**Finding the strain along [0001] under uniaxial stress that gives AlGa4InN6 (P3m1) a chosen mean nearest-neighbour distance**

At which strain along [0001] under uniaxial stress does the mean nearest-neighbour distance of AlGa4InN6 (P3m1) reach 1.9324 Å, within 0.0010 Å? This section answers the question with PET-MAD-S 1.6 calculations in UPET. You may choose only among -3, -2, -1 and 0 %, since no other settings can be run.

A first calculation at 0 % yields 1.9463 Å. We know that stretching a crystal usually moves its atoms apart. With the current value too high, this points to −2 % as the next setting, which gives 1.9323 Å. That is close enough to 1.9324 Å, and no further runs are needed. For exactly 1.9324 Å, interpolation between the runs gives a setting of about −1.99 %.